Calculations with HSE06 in VASP 6.6.1 are used to find a strain along [100] under uniaxial stress for MgSiO3 (Cmcm). At that setting, the band gap should equal 6.921 eV within 0.020 eV. The choice of setting is limited. A run can be made at -1.2, 0, +1.2 and +2.4 % only.

The first setting is 0 %. It gives 7.097 eV. The value is too high, but one run gives no direction. A further run at +1.2 % is needed. It yields 6.915 eV. The target of 6.921 eV is thus met. The search required two runs. By interpolation, the setting for exactly 6.921 eV is about +1.16 %.